Searching crystals of space group Fm-3m for a given mean nearest-neighbour distance

Which of 9 crystals of space group Fm-3m has a mean nearest-neighbour distance of 2.518 Å, within 0.040 Å? The mean nearest-neighbour distance was calculated for one candidate at a time with revTPSS in VASP.

For every candidate, the mean atomic mass is known beforehand and given below.

| candidate | mean atomic mass (u) |
|---|---|
| Cs2WCl6 | 73.60 |
| Cs2YAgI6 | 122.40 |
| Mg6SiTe2C | 44.11 |
| Zn2Ni6C | 54.99 |
| TiCu3 | 59.63 |
| Sr2AlBiO6 | 50.72 |
| Sr2MgWO6 | 47.94 |
| InAg7 | 108.74 |
| K3SbBr6 | 71.85 |

In earlier results for crystals of space group Fm-3m, crystals with a higher mean atomic mass have mostly shown a larger mean nearest-neighbour distance. This observation is used to choose among the candidates.

The value obtained for Sr2AlBiO6, the starting candidate, is 2.112 Å. The next candidate is K3SbBr6, selected for its higher mean atomic mass of 71.85 u, since the previous value was too low. Its result is 3.103 Å. The last two results define a straight line. It reaches the target at a mean atomic mass of about 59.38 u. Among those left, TiCu3 is closest, at 59.63 u, and gives 2.529 Å. This is the crystal that was looked for, and the search concludes after three runs.